## Search over biaxial strain in the (0001) plane for the density of Na3LiS4 (P3m1)

For Na3LiS4 (P3m1), the biaxial strain in the (0001) plane giving a density of 2.05 g/cm³, within 0.01 g/cm³, was sought. The runs used PBEsol in GPAW. Runs were available for -2, -1, 0, +1 and +2 %, and only for these.

The run at -1 % came first and yielded 2.12 g/cm³. The value so far was too high. Because stretching a crystal usually lowers its density, the next run used 0 %, which gave 2.08 g/cm³. Taking a straight line through the previous two runs, the target lay at about +0.8 %. +1 % was the nearest setting available and gave 2.05 g/cm³. Since this met the target within the tolerance, the search was complete after three runs.